This workflow searches for the thickness of a film with (100) faces that brings the surface energy of Co2Sb (P4/nmm) to 1.550 J/m² (tolerance 0.003 J/m²). Each run is a PBEsol calculation in VASP 6.6.1. Only the settings 3.7, 5.6, 7.4 and 9.3 Å are available for runs in this workflow.

A first calculation at 7.4 Å returns 1.544 J/m². The value is below the target. With only one point, the direction is not yet known, so the next run is at 3.7 Å, giving 1.375 J/m². This moved away from the target. Going in the opposite direction, 9.3 Å gives 1.552 J/m². The result is close enough to 1.550 J/m², and the search stops here after three runs.